### Crystals of space group P3m1 screened for a target minimum direct gap

Among 14 crystals of space group P3m1, one with a minimum direct gap of 4.3 eV to within 0.1 eV was sought. Candidates were calculated one at a time with HSE06@PBE in GPAW 26.7.0. Before these calculations, the structures had been relaxed with PBEsol. Each candidate's mean atomic mass, known before the search, is shown below.

| candidate | mean atomic mass (u) |
|---|---|
| Si3GeC4 | 25.62 |
| Al2GaP3 | 36.10 |
| Mg3CdS4 | 39.20 |
| Mg2Zn3CdS6 | 45.79 |
| CdSiCS | 46.14 |
| Al7GaN8 | 23.17 |
| Zn3BeO4 | 33.64 |
| YAl3Ga2N6 | 32.78 |
| LuYBi2O6 | 77.78 |
| MgSiN2 | 20.10 |
| CaMg2BiAs | 74.52 |
| AlAgS2 | 49.74 |
| BaGaGeH | 70.17 |
| Cd6Se5S | 91.78 |

For crystals of space group P3m1, earlier results indicate that the minimum direct gap is mostly smaller where the mean atomic mass is higher. This relation was used to choose candidates.

The first candidate is Al7GaN8, with a calculated minimum direct gap of 4.9 eV.

The value lies above the target. The search therefore moves to Zn3BeO4, whose mean atomic mass of 33.64 u is higher, and obtains 3.1 eV.

A straight line through the last two results puts the target at a mean atomic mass of about 26.66 u. Of the remaining candidates, Si3GeC4 comes nearest (25.62 u) and gives 4.4 eV.

This matches 4.3 eV within the tolerance, and the search ends with this crystal.